Finding the biaxial strain in the (001) plane at which WMo3Te6Se2 (Pm) has a given density

We want the density of WMo3Te6Se2 (Pm) to be 7.864 g/cm³, within 0.010 g/cm³. The question is which biaxial strain in the (001) plane gives this. Calculations with rev-vdW-DF2 in VASP answer it. Only the following settings can be computed: -1, -0.5, 0, +0.5 and +1 %.

We start at 0 %. The result is 7.974 g/cm³. The value so far is too high. We know that stretching a crystal usually lowers its density. So the next setting is +1 %, on the side this points to. It gives 7.858 g/cm³. This meets the target of 7.864 g/cm³ within the tolerance. The search took two runs.